Finding a wanted band gap among crystals that contain oxygen

Among 16 crystals that contain oxygen, I searched for one with a band gap of 2.29 eV, within 0.20 eV. The calculations used PBEsol+D3(BJ) in SIESTA, one candidate per run. I took structures that had already been relaxed with PBE.

This table lists the known mean atomic mass of every candidate.

```
candidate    structure  mean atomic mass (u)
LiAlO2            R-3m                    16
SiGeO4            Cmmm                    27
MgBe3O4             Cm                    14
Na4SiGeS4O2         Cm                    29
AlInCdO4           R3m                    45
Na4SiGeS5O          Cm                    31
Al2GaInO6           R3                    33
Si3GeO8           P3m1                    24
LaSO              Cmce                    62
Cd3SiO5         P4/nmm                    49
GeO2          P6_3/mmc                    35
CsLiH4SO5           Cm                    21
MgZn3O4           P3m1                    36
SiO2          P6_3/mmc                    20
GaInO3            C2/m                    47
CsCuH4SO5           Cm                    26
```

The choice was guided by earlier results for crystals that contain oxygen. In those, a higher mean atomic mass mostly came with a smaller band gap.

I started with CsCuH4SO5, which gives 2.56 eV.

Too high, so I picked SiGeO4, whose mean atomic mass is higher at 27 u. Its result is 2.35 eV.

This is the one. The search among the crystals stops here.